## Finding the pressure that gives Co3NiRuSi10 (Cm) the wanted density

This part looks for the pressure that gives Co3NiRuSi10 (Cm) a density of 5.28 g/cm³, within 0.01 g/cm³. All runs use MACE-MPA-0 in MACE. We can only run the calculation at 0, 4, 8 and 12 GPa.

We start at 0 GPa, which gives 5.07 g/cm³. So far the result is too low. We know that pressure raises the density, and that points the search toward 8 GPa. The run with 8 GPa gave 5.28 g/cm³. That is within the tolerance, so the search stops here.